Calculations with r2SCAN+rVV10 in VASP 6.6.1 were used to locate the biaxial strain in the (11-20) plane at which the Fermi velocity of InAg (WC type) came to 11.70 ×10⁵ m/s, within 0.04 ×10⁵ m/s. Structural relaxation had been performed beforehand with PBEsol. Only the settings -2, -1, 0, +1 and +2 % were available for the calculations.

We started at 0 % and obtained 11.83 ×10⁵ m/s. As the value lay above the target and its dependence on the setting was not yet known, a second point at +1 % was calculated. It gave 12.10 ×10⁵ m/s. The result moved further from the target, and the search turned to the other side, at -2 %, which gave 11.53 ×10⁵ m/s. A linear estimate based on the last two runs gave about -1.1 %, and the next calculation was made at the nearest setting, -1 %. It gave 11.68 ×10⁵ m/s. With this value within the tolerance, the search ended.

For reference, the complete set of runs is tabulated below in the order of execution.

```json
[
  {"strain (%)": 0, "mean Fermi velocity (×10⁵ m/s)": 11.83},
  {"strain (%)": 1, "mean Fermi velocity (×10⁵ m/s)": 12.10},
  {"strain (%)": -2, "mean Fermi velocity (×10⁵ m/s)": 11.53},
  {"strain (%)": -1, "mean Fermi velocity (×10⁵ m/s)": 11.68}
]
```